Finding the share of Si replaced by Ge at which PtSi (Pnma) reaches a target lattice parameter b

To find the share of Si replaced by Ge at which the lattice parameter b of PtSi (Pnma) is 3.737 Å, within 0.005 Å, I ran a series of calculations with PBE in GPAW. I should add that I can only run the calculations at 0, 25, 50, 75 and 100 % and at nothing in between.

My starting point was 75 %, and the result there was 3.697 Å. Since the result was too low and one point alone gives no direction, I added a run at 25 %, which came out at 3.646 Å. That step went the wrong way, so I tried 100 %, on the other side, which gave 3.735 Å. Since this lies within the tolerance, the search was complete after three runs.